Target: a maximum zone-centre phonon frequency without LO shift of 403.72 cm⁻¹, within 20.00 cm⁻¹, among 10 crystals of space group I-42m. Each candidate is calculated separately with PBEsol in VASP 6.6.1.

For each candidate, the volume per atom from earlier calculations is as follows.

| candidate | volume per atom (Å³) |
|---|---|
| TlCd2AgSe4 | 28.338 |
| BeAl2SiN4 | 9.434 |
| GaInAu2S4 | 22.138 |
| Be2GaCuS4 | 16.148 |
| K2CdSiS4 | 27.405 |
| Li2ZnSnS4 | 20.756 |
| SrTi2PbO6 | 11.934 |
| TlAgHg2Te4 | 34.348 |
| Rb3VO8 | 15.719 |
| ZrHf2TiS8 | 19.631 |

The selection uses a trend seen in earlier results for crystals of space group I-42m: a larger volume per atom mostly comes with a lower maximum zone-centre phonon frequency without LO shift.

Starting with GaInAu2S4 gives 325.74 cm⁻¹. The value is below the target. The next candidate, ZrHf2TiS8, has a smaller volume per atom (19.631 Å³) and gives 398.65 cm⁻¹. This is within the tolerance of the target, so this crystal is the one sought.